A target Young's modulus and where to find it among crystals that contain tin

The task is to find, among 9 crystals that contain tin, one with a Young's modulus of 28.1 GPa (within 4.0 GPa). Candidates are calculated one by one using rVV10 in VASP 6.6.1. From earlier calculations, we already know the volume per atom of every candidate. The table lists them.

```
candidate         structure  volume per atom (Å³)
TiSnPb2O6              P4mm                  14.5
SnSe                   Pnma                  29.0
SnO2               I4_1/amd                  14.4
GeSnO2                 P4mm                  16.8
SnPbO3     cubic perovskite                  14.1
GeSnS2               Pmn2_1                  24.0
SnCl2             CdI2 type                  29.8
SnSe2             CdI2 type                  27.1
GeSnS2               P4/mmm                  23.4
```

Earlier results for crystals that contain tin show that those with a larger volume per atom mostly have a lower Young's modulus. We use this to choose the next candidate. We start with SnPbO3 and get 207.8 GPa. That is above the target. A crystal with a larger volume per atom should help, so SnSe (29.0 Å³) is next, giving 38.4 GPa. The linear estimate is a volume per atom of about 29.9 Å³. SnCl2, whose volume per atom is 29.8 Å³, comes nearest and gives 21.9 GPa. After three runs, nothing fits. Judging from the results and the search rule, the volume per atom we need should lie between 29.0 Å³ and 29.8 Å³, and no candidate left to try has a value there. Nearest was SnCl2, with 21.9 GPa.